# Crystals of four elements screened by effective hole mass

Question: which of the 10 crystals of four elements has an effective hole mass of 0.67 mₑ, within 0.08 mₑ? The effective hole mass is calculated with PBE in SIESTA, one candidate at a time.

The table lists the minimum direct gap of each candidate as obtained in earlier calculations.

```
candidate           minimum direct gap (eV)
KLiTa2O6 (R3m)                          2.6
Li2HfWO6 (R3)                           3.1
CsRbLu2Se4 (C2/m)                       2.1
BaCaTi2O6 (Amm2)                        2.6
Y2TaNbO8 (C2)                           3.9
AlIn2AsP2 (I-4m2)                       0.8
ZnAlGaO4 (R3m)                          1.9
Ba2TaAlO6 (P4/mmm)                      1.3
Cs2BrClO6 (Cm)                          3.7
NaLaHf2Se6 (Amm2)                       1.0
```

In earlier results for crystals of four elements, the effective hole mass is mostly larger where the minimum direct gap is larger. This is used to select among the candidates.

1. The first candidate is Y2TaNbO8. Its effective hole mass: 1.80 mₑ.
2. Since the last result is too high, the next candidate has a smaller minimum direct gap: KLiTa2O6, at 2.6 eV, giving 1.55 mₑ.
3. Too high, so a crystal with a smaller minimum direct gap is next: Ba2TaAlO6, with minimum direct gap 1.3 eV. It gives 1.43 mₑ.
4. The result exceeds the target. Next: AlIn2AsP2, whose minimum direct gap is smaller (0.8 eV). Result: 0.15 mₑ.
5. A straight line through the last two results puts the target at a minimum direct gap of about 1.0 eV. Nearest among those left: NaLaHf2Se6 (1.0 eV), which gives 0.63 mₑ.

The result matches the target 0.67 mₑ, so this is the crystal looked for. The search stops after five runs.